The aim is to find the biaxial strain in the (0001) plane that brings the strain normal to the plane of Ta2C (CdI2 type) to -0.7 %, within 0.2 %. Each run is a PET-MAD-S 1.6 calculation in UPET. For reference, the available settings are -2.4, -1.2, +1.2 and +2.4 %, and no others.

The first run, at -2.4 %, gives 1.7 %. The value so far is too high. Since a crystal that is stretched in a plane usually gets thinner across it, the next run moves to -1.2 %, which gives 0.8 %. A linear estimate from the last two runs puts the target near +0.8 %. The closest setting that can be used is +1.2 %, and it gives -0.8 %. The result meets the target within the tolerance, which ends the search after three runs.